### Searching platinum-doped crystals for a given change in volume per atom

The aim is a crystal with a change in volume per atom of 2.630 %, within 0.100 %, chosen from 10 platinum-doped crystals. Candidates are calculated one by one with LDA in VASP. From earlier calculations I already know the distance to the site's neighbours of each candidate:

```
candidate  crystal structure                                                                defect  mean distance to neighbours (Å)
AlCu3                  Fm-3m                                            Pt-doped, cell of 32 atoms                             2.54
VMnO4                   Cmmm                                            Pt-doped, cell of 24 atoms                             1.97
Ag                       fcc                                            Pt-doped, cell of 27 atoms                             2.82
Al6CuAg               P4/mmm                                            Pt-doped, cell of 32 atoms                             2.77
W                        bcc                                            Pt-doped, cell of 32 atoms                             2.76
GaCuSe2                I-42d  Pt-doped, +0.75% biaxial strain in the (001) plane, cell of 32 atoms                             2.44
Co3NiSi8                Pmmm                                            Pt-doped, cell of 24 atoms                             2.44
AuPd                    R-3m                                            Pt-doped, cell of 32 atoms                             2.78
CoNi3Si8                C2/m                                            Pt-doped, cell of 36 atoms                             2.45
Al10CoMo                 R-3                                            Pt-doped, cell of 48 atoms                             2.77
```

Earlier results tell me that, for platinum-doped crystals, the change in volume per atom mostly goes down when the distance to the site's neighbours goes up. This guides which candidate I try next.

I start with Pt-doped W, whose change in volume per atom comes out at -0.046 %. The value falls short, so I look for a smaller distance to the site's neighbours and pick Pt-doped VMnO4, at 1.97 Å. Its result is 2.632 %. That is within the tolerance, so this is the crystal I was looking for.